I looked for a crystal among 11 crystals that contain iridium whose density of states near the Fermi level is 1.31 states/eV per atom, allowing 0.03 states/eV per atom either way, using PBE in FLEUR on one candidate at a time. The crystal structures were relaxed beforehand with LDA, not with the method used here.

The candidates and their mean atomic masses, which are already known:

\begin{tabular}{lrr}
\hline
candidate & structure & mean atomic mass (u) \\
\hline
NiPt2IrSi2 & R-3m & 116.21 \\
MnIr & P4/mmm & 123.58 \\
Al6CuIr & P-6m2 & 52.21 \\
PtIr & R-3m & 193.65 \\
Mn3PtIrMo3 & Pm & 105.00 \\
TiIrO3 & R3c & 57.62 \\
ZrInIr4 & F-43m & 162.49 \\
AlCu6Ir & R-3m & 75.06 \\
IrWO4 & Cmmm & 73.34 \\
TaCuIr3W & R3m & 167.50 \\
Co2IrSi6 & P-3m1 & 53.18 \\
\hline
\end{tabular}

For crystals that contain iridium, earlier results suggest that the density of states near the Fermi level is mostly higher when the mean atomic mass is higher. I pick the next candidate with this in mind.

The first run, on NiPt2IrSi2, gives 0.60 states/eV per atom.

The value falls short, so the next candidate is PtIr, with the higher mean atomic mass of 193.65 u. I get 1.29 states/eV per atom.

So this is the one, found after two runs.